Here the search runs over 10 gold-doped crystals: the aim is a substitution energy of 0.4 eV, within 0.1 eV, and each candidate is calculated on its own with PBEsol in the unnamed plane-wave code.

For each candidate, the distance to the site's neighbours has already been calculated. Those values are as follows.

```
candidate   crystal structure                      defect  mean distance to neighbours (Å)
HfSiO4               I4_1/amd  Au-doped, cell of 48 atoms                             2.28
ZnCu2SiSe4                I-4  Au-doped, cell of 32 atoms                             2.53
Cu4Pd                    C2/m  Au-doped, cell of 30 atoms                             2.61
Ta2Si                  I4/mcm  Au-doped, cell of 24 atoms                             2.67
Ti2Pd                  I4/mmm  Au-doped, cell of 27 atoms                             2.74
PdPtSi2                Pmc2_1  Au-doped, cell of 32 atoms                             2.70
CoSi2                fluorite  Au-doped, cell of 24 atoms                             2.50
Ni3C                     R-3c  Au-doped, cell of 32 atoms                             2.10
Ag2SiTe3               Cmc2_1  Au-doped, cell of 36 atoms                             2.71
Ni9Sn2Sb               P4/mmm  Au-doped, cell of 48 atoms                             2.68
```

Looking at earlier results for gold-doped crystals, a larger distance to the site's neighbours generally comes with a lower substitution energy. This trend, limited to gold-doped crystals, shapes the search.

1. Beginning with Au-doped Ni3C, we obtain a substitution energy of 1.6 eV.
2. Since the value is above the target, a crystal with a larger distance to the site's neighbours comes next. Au-doped HfSiO4, whose distance to the site's neighbours is 2.28 Å, yields 14.2 eV.
3. The result for Au-doped HfSiO4 is further from the target than before, against the rule of thumb, which means the distance to the site's neighbours does not tell the whole story. The search goes on regardless. Since the value is above the target, a crystal with a larger distance to the site's neighbours comes next. Au-doped Ti2Pd, whose distance to the site's neighbours is 2.74 Å, yields 0.4 eV.

That settles it: this is the crystal that meets the target of 0.4 eV.